Which of 14 crystals that contain antimony has a minimum direct gap of 3.234 eV, to within 0.100 eV? We calculate the minimum direct gap for one candidate at a time, using r2SCAN in VASP 6.6.1. We start from structures that had already been relaxed with PBE.

For each candidate we already know the mean atomic mass, as shown in the following table.

```
candidate            mean atomic mass (u)
Li2TaSbO6 (R3)                      41.26
Al3SbAs2 (I-4m2)                    58.76
AlIn3Sb4 (R3m)                     107.31
ScPb2SbO6 (P4/mmm)                  67.71
Li3SbO4 (Pmn2_1)                    25.82
TaSbO5 (Cmcm)                       54.67
LaAl2SbO6 (R32)                     41.06
BiSbTe3 (Cc)                       142.71
Li2TaSbO6 (R-3)                     41.26
Al4SbAs3 (P-43m)                    56.81
Li2SbOF5 (P3_1)                     27.40
AlGa3Sb3P (Cm)                      79.05
CaCd2Sb2 (P-3m1)                   101.68
Cs2InSbBrCl5 (I4mm)                 75.96
```

For crystals that contain antimony, earlier results indicate that mean atomic mass and minimum direct gap mostly run against each other. A higher mean atomic mass tends to mean a smaller value of minimum direct gap, and we let this steer the search.

The first candidate is AlGa3Sb3P, and its minimum direct gap comes out as 0.272 eV.

The value lies below the target, so the next candidate should have a lower mean atomic mass. We take Li3SbO4, with 25.82 u, and obtain 3.278 eV.

This is the crystal we were looking for, and it took two runs to find it.